# The volume per atom of ScTlS2 (P6_3/mmc) as a function of biaxial strain in the (0001) plane

To determine the biaxial strain in the (0001) plane that gives ScTlS2 (P6_3/mmc) a volume per atom of 22.5 Å³ (within 0.1 Å³), I performed calculations with PBEsol in the unnamed plane-wave code. The available data are limited to the settings -1, 0, +1 and +2 %.

I started the search at 0 %, where the value comes out as 22.2 Å³.

It is known that stretching a crystal usually gives it more volume. With the current value too low, this points me towards +2 %, where the result is 22.8 Å³.

The straight line through the previous two results meets the target near +1.0 %. I chose +1 % as the closest setting and obtained 22.5 Å³.

With this result inside the tolerance, no further runs are needed. The search took three runs.

All of the runs discussed so far appear in the table that follows, in the order in which I performed them.

```
strain (%)  volume per atom (Å³)
0                           22.2
2                           22.8
1                           22.5
```